The task is to find a crystal with an effective electron mass of 0.106 mₑ, within 0.020 mₑ, among 10 crystals that contain potassium. The effective electron mass of each candidate is computed separately with PBEsol in GPAW. The table lists the minimum direct gap of every candidate, taken from earlier calculations.

```
candidate  structure  minimum direct gap (eV)
KAgB2H8         P3m1                    3.164
KCu3O2          R-3m                    1.501
K4CuAgP2        C2/m                    1.181
K3Sb        P6_3/mmc                    0.460
KZr2AlO6        Amm2                    3.601
K4ZnP2        C222_1                    1.186
K2Mg2SbP        P4mm                    1.209
KTlBr2         P-3m1                    3.030
KLi2Sb       Heusler                    1.730
KAgBr2         P-3m1                    2.222
```

The choice is guided by a trend seen in earlier results for crystals that contain potassium: a larger minimum direct gap mostly comes with a larger effective electron mass. A first calculation, for KTlBr2, yields an effective electron mass of 0.372 mₑ. This result is too high. A crystal with a smaller minimum direct gap is tried next. That is KAgBr2, with a minimum direct gap of 2.222 eV. It gives 0.287 mₑ. Linear estimate from the last two points: a minimum direct gap of about 0.501 eV. The closest remaining candidate is K3Sb, at 0.460 eV, which gives 0.115 mₑ. This is the required crystal. The search took three runs.